The question to be answered is which of 13 films with (10-10) faces has a net spin moment per atom of 1.256 μB, within 0.060 μB. The net spin moment per atom is calculated for one candidate at a time with PBEsol in VASP 6.6.1. Earlier calculations provide the mean nearest-neighbour distance for every candidate, as given in the following table.

| candidate | crystal structure | film | mean nearest-neighbour distance (Å) |
|---|---|---|---|
| CoNi(10-10) | R-3m | 5.6 Å | 2.38 |
| NiPd(10-10) | R-3m | 5.4 Å | 2.48 |
| CoRh(10-10) | NiAs type | 9.0 Å | 2.51 |
| CoNi2O3(10-10) | P-3m1 | 5.0 Å | 1.82 |
| VCrSe2(10-10) | P-3m1 | 6.3 Å | 2.45 |
| NiPt(10-10) | R-3m | 5.4 Å | 2.50 |
| Nb3MoN4(10-10) | – | 10 Å, Mo at the surface | 2.14 |
| FePd(10-10) | NiAs type | 6.9 Å | 2.54 |
| MnCrTe2(10-10) | P-3m1 | 10.6 Å | 2.75 |
| CoCuSn2(10-10) | P-3m1 | 3.4 Å | 2.50 |
| CoPt(10-10) | R-3m | 4.6 Å | 2.44 |
| NiCu(10-10) | R-3m | 3.6 Å | 2.38 |
| FeSb(10-10) | NiAs type | 13.7 Å | 2.51 |

Earlier results for films with (10-10) faces show that those with a larger mean nearest-neighbour distance mostly have a larger net spin moment per atom. This is used to guide the choice of the next candidate. For CoNi2O3(10-10), taken first, the net spin moment per atom comes out as 0.477 μB. This is too low, so a crystal with a larger mean nearest-neighbour distance is taken next: Nb3MoN4(10-10), whose mean nearest-neighbour distance is 2.14 Å. It gives 0.169 μB. The result for Nb3MoN4(10-10) has moved away from the target, contrary to the rule of thumb, so the mean nearest-neighbour distance is evidently not all that matters. The search is nevertheless continued. As the result is too low, FePd(10-10) is taken next, its mean nearest-neighbour distance of 2.54 Å being larger. The calculation gives 1.650 μB. Drawing a straight line through the two most recent results places the target near a mean nearest-neighbour distance of 2.43 Å. The candidate closest to this is CoPt(10-10) (2.44 Å), which yields 1.204 μB. This crystal is therefore the one sought, and the search is ended.